For Co11Pd3 (P3m1) I look for the biaxial strain in the (0001) plane at which the volume per atom comes to 11.702 Å³, within 0.040 Å³, using PBEsol calculations in Quantum ESPRESSO. Keep in mind that the only settings I am able to compute are -2.4, -1.2, 0, +1.2 and +2.4 %.

Starting at 0 %, I find 11.503 Å³. So far the result is too low, and I know that stretching a crystal usually gives it more volume. That points me to +2.4 %. It gives 11.875 Å³. The linear estimate from the last two runs is about +1.3 %. The nearest setting I can use is +1.2 %, and there I obtain 11.691 Å³. This is near enough to 11.702 Å³, and the search is finished.